# Finding the pressure that gives Pd2Ru3Si3Ge2 (Cmmm) a target volume per atom

At which pressure does the volume per atom of Pd2Ru3Si3Ge2 (Cmmm) reach 13.31 Å³, within 0.01 Å³? This is answered here by calculations with r2SCAN+D3(BJ) in the unnamed code. For reference, the available settings are 0, 1.5, 3 and 4.5 GPa, and no others.

The search starts at 3 GPa, with a result of 13.13 Å³. A value that is too low calls for a change of setting, and pressure lowers the volume per atom. The next choice is 0 GPa, with a result of 13.30 Å³. That is close enough to the target of 13.31 Å³, and the search stops here.